Screening crystals of three elements for a chosen volume per atom

Among 12 crystals of three elements, I searched for one with a volume per atom within 0.600 Å³ of 12.497 Å³, calculating the candidates one at a time with RPBE in SIESTA. The mean atomic mass of each candidate is already known and is listed below.

```
candidate         structure  mean atomic mass (u)
Hg4Te3Se              P-43m                   158
YScN2                P4/mmm                    40
BaTiO3                  R3m                    47
InCuAg2                P3m1                    99
Si5Ge6Pb               P3m1                    65
Ni3Sn2S2               R-3m                    68
InNiAg             P6_3/mmc                    94
SiGe2Pb                  Cm                    95
SrTiO3     cubic perovskite                    37
ZrTaSi2                Pmmm                    82
Ti6BiSb               P-6m2                    77
B2SbP                  P3m1                    44
```

I relied on a trend seen in earlier results for crystals of three elements: where the mean atomic mass is higher, the volume per atom is mostly larger as well.

My first calculation was for Si5Ge6Pb. The result is 24.695 Å³. The result lies above the target, so the next candidate was SrTiO3, with a lower mean atomic mass of 37 u. Its result is 12.474 Å³. This is the crystal sought, with a value that matches 12.497 Å³ within the tolerance.